Which of these 12 crystals that contain selenium comes to a minimum direct gap of 2.0 eV, within 0.1 eV? Each is calculated in turn with TASK using GPAW. A relaxation with PBEsol preceded these calculations and fixed the structures. For every candidate, the mean atomic mass is known in advance:

```
candidate,structure,mean atomic mass (u)
MgZn2Se3,P3m1,65.3
Zn2Cd2SeS3,P3m1,66.3
Mg2HgTe2Se,I-4m2,97.2
ZnHgSe2,P3m1,106.0
Mg2Cd2TeSe3,P3m1,79.7
Cd2HgSeS2,Imm2,94.8
RuSe2,Pnnm,86.3
ZnPbSe2,R3m,107.6
Zn4Te2SeS,Amm2,78.5
Zn6Te5Se,P3m1,92.4
ZrSe2,P4_2/nmc,83.1
MgHgTeSe,Pmm2,107.9
```

Within crystals that contain selenium, earlier results link a higher mean atomic mass to a smaller minimum direct gap in most cases. This points the search to the next candidate.

Starting with Mg2Cd2TeSe3, we obtain a minimum direct gap of 2.5 eV. The result is above the target. We turn to Zn6Te5Se, whose mean atomic mass is higher at 92.4 u, and obtain 2.0 eV. That settles the search: this crystal is the one wanted.